### Work function screening across films with (100) faces that contain antimony

Target: a work function of 4.614 eV, within 0.050 eV, among 12 films with (100) faces that contain antimony. Each candidate is calculated separately with PBEsol in the unnamed code.

The candidates and their mean nearest-neighbour distance, taken from earlier calculations:

| candidate | crystal structure | film | mean nearest-neighbour distance (Å) |
|---|---|---|---|
| AuSn2Sb2(100) | Aea2 | 6.6 Å | 2.736 |
| CoSbS(100) | Pmn2_1 | 9.0 Å | 2.232 |
| InSb(100) | I-4m2 | 5.8 Å | 3.041 |
| SnSb(100) | I-4m2 | 8.9 Å | 2.985 |
| InNi2AuPd2Sb2(100) | – | 7 Å, Au at the surface | 2.501 |
| GaPd2Sb(100) | – | 7 Å, Sb at the surface | 2.517 |
| InNi2Pd2SnSb2(100) | – | 7 Å, Sn at the surface | 2.548 |
| InNiPdSb(100) | – | 7 Å, In at the surface | 2.542 |
| PaPbSb(100) | – | 9 Å, Pb at the surface | 3.067 |
| YScSb(100) | P4/nmm | 6.4 Å | 3.010 |
| In3SbTe2(100) | Immm | 8.6 Å | 2.912 |
| K5Ba2Sb3(100) | – | 9 Å, K at the surface | 3.489 |

For films with (100) faces that contain antimony, earlier results indicate that the work function is mostly smaller when the mean nearest-neighbour distance is larger. This is used to select candidates. In3SbTe2(100) is taken first. Result: 4.469 eV. Too low. Moving to a smaller mean nearest-neighbour distance, AuSn2Sb2(100) (2.736 Å) is calculated next and gives 4.273 eV. The result for AuSn2Sb2(100) moved away from the target, against the rule of thumb. The mean nearest-neighbour distance is therefore not all that counts. The search continues. Since the result falls short of the target, the search turns to InNi2Pd2SnSb2(100), whose mean nearest-neighbour distance is smaller, at 2.548 Å. Its result is 4.463 eV. A straight line through the previous two results gives a mean nearest-neighbour distance of about 2.399 Å for the target. Next is InNi2AuPd2Sb2(100) (2.501 Å), the nearest remaining, with 4.614 eV. This meets the target within the tolerance, and the search among the crystals ends here.